Among 13 crystals of space group Pm that contain silicon, we look for one with a density of states near the Fermi level of 0.72 states/eV per atom, within 0.02 states/eV per atom, calculating each candidate separately with WC in GPAW. Before these calculations, all structures were relaxed with r2SCAN.

The candidates and their known values of the mean atomic mass are given below.

```
candidate     mean atomic mass (u)
Ir4SiGe3                       127
Ni2PtRuSi4                      66
PdPt3Si3Ge                     106
ZrTiTa2Si4                      77
Pt4SiPb3                       179
Co4SiGe3                        60
Ni2PdPtSiGe3                    83
ZrTiMo2Si4                      55
Pt4SiGe3                       128
Pd4SiGe3                        84
ZrHfSiGe                        93
CoPt3Si3Ge                     100
Co3PtSi2Ge2                     72
```

For crystals of space group Pm that contain silicon, earlier results suggest that the mean atomic mass and the density of states near the Fermi level tend to move in opposite directions. Candidates with a higher mean atomic mass are therefore expected to have a lower density of states near the Fermi level.

The search begins with ZrTiTa2Si4. Its density of states near the Fermi level is 0.49 states/eV per atom. Too low. A lower mean atomic mass should help, so ZrTiMo2Si4 (55 u) comes next and yields 0.73 states/eV per atom. This crystal is the one that was looked for, and the search ends here.